## Finding the biaxial strain in the (010) plane that gives Ag3Sb (Pmmn) a target density

The aim is to find the biaxial strain in the (010) plane at which Ag3Sb (Pmmn) has a density of 9.17 g/cm³ (tolerance 0.02 g/cm³). Calculations were run with PBE in the unnamed code. The available settings are limited to -1, 0, +1 and +2 %.

At 0 %, the starting point, the result is 9.29 g/cm³.

The current value is too high, and stretching a crystal usually lowers its density. The search therefore continued with +1 %, which produced 9.21 g/cm³.

Moving further in the same direction, to +2 %, gives 9.11 g/cm³.

Neither +1 % nor +2 % gives a result within the tolerance, although 9.17 g/cm³ lies between them. Of the two, +1 % is nearer, with 9.21 g/cm³. A linear estimate between the two results puts the target at about +1.4 %.